The strain along [001] under uniaxial stress is varied until the mean nearest-neighbour distance of CsSrH3 (cubic perovskite) equals 2.6013 Å to within 0.0004 Å. Each run is a calculation with PBEsol in VASP. Calculations are available only at the following settings: -1, 0, +1 and +2 %.

Starting at 0 %, the value obtained is 2.6000 Å. At this stage the result is too low. It is known that stretching a crystal usually moves its atoms apart. The search therefore moves to +2 %, where the calculated value is 2.6041 Å. The straight line through the two latest results crosses the target at about +0.6 %. Accordingly, the next run is made at +1 %, the closest available setting. It gives 2.6020 Å. No available setting reproduces 2.6013 Å within the tolerance. The neighbouring settings 0 % and +1 % bracket the target, and the better of them, +1 %, gives 2.6020 Å. A straight line through both results reaches the target at approximately +0.7 %.